At what biaxial strain in the (010) plane does the volume per atom of BaTiSO2 (Pmm2) come to 16.9 Å³, within 0.1 Å³? To find out, calculations were run with MACE-MPA-0+D3(BJ) in MACE. Calculations are available only at the settings -2.4, -1.6, -0.8 and 0 %.

The first run, at 0 %, gives 17.5 Å³. It is established that stretching a crystal usually gives it more volume. Since the value so far is too high, the search moved to -1.6 %, where the calculation gave 17.1 Å³.

A straight line through the last two runs reaches the target at about -2.40 %. The nearest available setting is -2.4 %, which gives 16.9 Å³. That result is within the tolerance, and the search is complete after three runs.

All of the runs described so far are collected in the following table in the order in which they were made.

```
strain (%)  volume per atom (Å³)
0                           17.5
-1.6                        17.1
-2.4                        16.9
```